Our aim was to find a candidate among 12 crystals of space group C2/m with a maximum zone-centre phonon frequency without LO shift within 20 cm⁻¹ of 396 cm⁻¹. The calculations were done one crystal at a time in SevenNet 0.13.0 with SevenNet-0. From earlier calculations we already know the mean nearest-neighbour distance for every candidate. These values are shown here:

```
candidate   mean nearest-neighbour distance (Å)
LaInCu2O4                                1.9463
InSbOF5                                  1.9996
Ti4CN3                                   2.1237
MgZnSiSe4                                2.4048
ScAl3Ga2N6                               2.0343
WMoSi4                                   2.6057
Sr2ZrRuO6                                2.1302
Lu4PClO4                                 2.2949
LaScCu2O4                                1.9360
HfNb5N6                                  2.1884
Mg4Te2SeS                                2.7778
HfRuSn2O6                                2.0898
```

To pick candidates, we used a trend from earlier results for crystals of space group C2/m. There, a larger mean nearest-neighbour distance mostly comes with a lower maximum zone-centre phonon frequency without LO shift. First we calculated LaInCu2O4: 648 cm⁻¹. This is too high, so next we tried a crystal with a larger mean nearest-neighbour distance: Lu4PClO4, whose mean nearest-neighbour distance is 2.2949 Å. It gives 556 cm⁻¹. The value is above the target, so we picked MgZnSiSe4, which has a larger mean nearest-neighbour distance (2.4048 Å). Its result is 385 cm⁻¹. So this is the crystal we were looking for.